Which of the films that contain tin comes closest to the wanted ionisation energy

This search runs through 8 films that contain tin to find an ionisation energy of 4.4 eV, allowing 0.1 eV. Calculations with PBEsol in the unnamed code are done for one crystal at a time.

The table lists the mean nearest-neighbour distance of each candidate, taken from earlier calculations.

| candidate | crystal structure | film | mean nearest-neighbour distance (Å) |
|---|---|---|---|
| Ge3SnTe2Se2(010) | Cm | 8.2 Å | 2.6520 |
| GeSn4Te5(100) | I4 | 9.8 Å | 2.8945 |
| SrSnS2(010) | P2_1/c | 17.5 Å | 2.6915 |
| Ge4Sn2Te3Se3(010) | Cm | 6.3 Å | 2.6389 |
| SnO2(001) | Pbcn | 10.5 Å | 2.0218 |
| ZnSnAsP(010) | Cc | 4.1 Å | 2.3825 |
| GeSn5C4(11-20) | R3m | 7.5 Å | 2.1877 |
| SnSeS(110) | Imma | 8.0 Å | 2.5573 |

Among films that contain tin, a larger mean nearest-neighbour distance has mostly gone with a lower ionisation energy in earlier results. The choice of candidates follows this.

For the first candidate, SnSeS(110), the calculated ionisation energy is 5.8 eV. Since the value is too high, the search moves to a larger mean nearest-neighbour distance. GeSn4Te5(100), with 2.8945 Å, gives 4.4 eV. This is the crystal sought. The search ends after two runs.